We seek the biaxial strain in the (001) plane at which the volume per atom of LaPd2As2 (I4/mmm) comes to 18.851 Å³, within 0.030 Å³. Each run is a calculation with LDA in the unnamed code. Runs are possible at -2, -1, 0, +1 and +2 % and at no other setting.

We begin at 0 %. The result is 18.549 Å³.
The value so far is too low. It is known that stretching a crystal usually gives it more volume. The next setting is therefore +2 %, on the side this points to. It gives 18.840 Å³.
The tolerance is satisfied. The search therefore ends.